Finding the strain along [100] under uniaxial stress at which GeO2 (rutile) reaches a chosen transverse strain

For GeO2 (rutile), the question is what strain along [100] under uniaxial stress gives a transverse strain of -0.529 %, within 0.050 %. Runs at different settings were calculated in SevenNet with SevenNet-l3i5. It should be kept in mind that runs are possible only at -1.6, -0.8, +0.8 and +1.6 %.

A first run is made at -1.6 %, and it gives 0.492 %. The current result is too high. From physics it is known that a crystal that is stretched in one direction usually shrinks across it. Following this, the next run used -0.8 % and gave 0.247 %. A linear estimate from the last two runs gives about +1.73 %. The next run is therefore made at +1.6 %, the nearest available setting, and gives -0.496 %. This is within the tolerance of the target, so the search ends here.